Among 12 crystals that contain zirconium, the aim is to find a crystal with a minimum direct gap of 4.957 eV, within 0.100 eV. The calculations use revTPSS in VASP 6.6.1 and treat one candidate at a time. The calculations start from structures that had been relaxed beforehand with PBE. The following table lists the candidates and their mean atomic masses, which are already known.

```json
[
  {"candidate": "K2ZrZnSe4", "structure": "F-43m", "mean atomic mass (u)": 69},
  {"candidate": "ZrTiSe4", "structure": "P2_1/m", "mean atomic mass (u)": 76},
  {"candidate": "Ba2ZrSnO6", "structure": "P4/mmm", "mean atomic mass (u)": 58},
  {"candidate": "ZrHf2GeO8", "structure": "Pmm2", "mean atomic mass (u)": 54},
  {"candidate": "ZrO2", "structure": "I4_1/amd", "mean atomic mass (u)": 41},
  {"candidate": "Zr2HfTiO8", "structure": "I-42m", "mean atomic mass (u)": 45},
  {"candidate": "Li2ZrTeO6", "structure": "R3", "mean atomic mass (u)": 33},
  {"candidate": "Zr2HfGeO8", "structure": "P-42m", "mean atomic mass (u)": 47},
  {"candidate": "ZrCdB2O6", "structure": "R-3", "mean atomic mass (u)": 32},
  {"candidate": "ZrTiPb2O6", "structure": "Amm2", "mean atomic mass (u)": 65},
  {"candidate": "Zr6TiGeO16", "structure": "C2", "mean atomic mass (u)": 38},
  {"candidate": "ZrSiO4", "structure": "I4_1/amd", "mean atomic mass (u)": 31}
]
```

Since earlier results for crystals that contain zirconium show that those with a higher mean atomic mass mostly have a smaller minimum direct gap, the mean atomic mass of each candidate offered a guide to where its minimum direct gap would lie. Ba2ZrSnO6 is calculated first. Its minimum direct gap is 2.465 eV. This is below the target, and ZrSiO4 is chosen next for its lower mean atomic mass of 31 u. It yields 4.940 eV. With this, the search has found the crystal it was looking for after two runs.